The question is at which pressure the mean nearest-neighbour distance of HgTe (rock salt) reaches 3.037 Å, within 0.004 Å. Calculations with MACE-MPA-0 in MACE 0.3.16 answer it. Runs could be performed at 0, 1, 2, 3 and 4 GPa and at no other settings.

The search starts at 0 GPa, which gives 3.089 Å. Since pressure usually brings the atoms closer together and the present value is too high, 2 GPa is the natural next setting. It yields 3.047 Å. The last step went the right way but not far enough, so the next run is at 3 GPa. It gives 3.029 Å. The search ends without a match. The settings 2 GPa and 3 GPa are neighbours whose results bracket the target of 3.037 Å, though both miss the tolerance. The closest result is that of 3 GPa, at 3.029 Å, and a linear estimate puts the target at about 2.6 GPa.